The density of PbSe (rock salt) as a function of share of Pb replaced by Sn

Using r2SCAN in the unnamed plane-wave code, we search for the share of Pb replaced by Sn that gives PbSe (rock salt) a density of 7.044 g/cm³, within a tolerance of 0.100 g/cm³. In this set of calculations, runs are possible at 0, 25, 50, 75 and 100 % and nowhere in between.

Starting at 25 %, we obtain 7.568 g/cm³.

Too high so far. A second run at 0 %, to learn the direction, gives 8.050 g/cm³.

A straight line through the last two runs reaches the target at about 52 %. The nearest available setting is 50 %, and it gives 7.076 g/cm³.

That is within the tolerance, so the search ends here after three runs.